At which strain along [100] under uniaxial stress does the volume per atom of ZrHfN2 (P4/mmm) come to 11.985 Å³, within 0.007 Å³? Calculations with SevenNet-0 in SevenNet are used to answer this. The available settings were limited to -2, -1, 0, +1 and +2 %.

Starting at 0 %, the calculation gives 11.998 Å³. With the value too high, the choice of the next setting follows from the fact that stretching a crystal usually gives it more volume. It is -1 %, with a result of 11.964 Å³. Since the target of 11.985 Å³ falls between the results for -1 % and 0 %, and no setting lies between these two, no run can meet the tolerance. Setting 0 % gives the closest value, 11.998 Å³. Interpolating linearly, the target would be reached at about -0.4 %.